# Tuning the band gap of ZnS (zinc blende) by share of Zn replaced by Cd

The question addressed is which share of Zn replaced by Cd gives ZnS (zinc blende) a band gap of 1.59 eV to within 0.05 eV. The answer comes from a series of WC calculations in Elk. These calculations start from structures relaxed in a preceding step with r2SCAN. No runs can be made between the listed settings, which are 0, 25, 50, 75 and 100 %.

The first run, at 75 %, gives 1.11 eV. Because the result is too low and one run cannot tell which way to go, 25 % is tried as a second setting, giving 1.61 eV. With this, the target of 1.59 eV is met within the tolerance, and no further runs are needed.